Searching crystals of space group Imm2 that contain phosphorus for a target band gap

Among 10 crystals of space group Imm2 that contain phosphorus, the aim is to find one whose band gap equals 0.76 eV to within 0.06 eV. Candidates are calculated one after another with PBE in GPAW. The crystal structures used in these calculations had previously been relaxed with PBEsol.

Each candidate's mean atomic mass is known in advance and appears in the following table.

```
candidate  mean atomic mass (u)
Al2GaAs2P                  50.8
Nb2AsP                     72.9
In3BiAsP                  109.9
Ga3BiAsP                   87.3
Ga3SbP2                    65.5
In3SbAsP                   95.4
Al3BiAsP                   66.0
AlGa2AsP2                  50.5
Ga3Bi2P                   109.7
Al2InAsP2                  50.9
```

Among crystals of space group Imm2 that contain phosphorus, a higher mean atomic mass mostly goes with a smaller value of band gap, according to earlier results. The search makes use of this.

The calculation for Nb2AsP, taken first, yields 0.00 eV. Because the result is too low, AlGa2AsP2 is calculated next. Its mean atomic mass of 50.5 u is lower, and it yields 1.55 eV. A straight line through the previous two results reaches the target at a mean atomic mass of about 61.9 u. Calculating Ga3SbP2, the closest remaining candidate at 65.5 u, gives 0.75 eV. This crystal fulfils the condition, which concludes the search.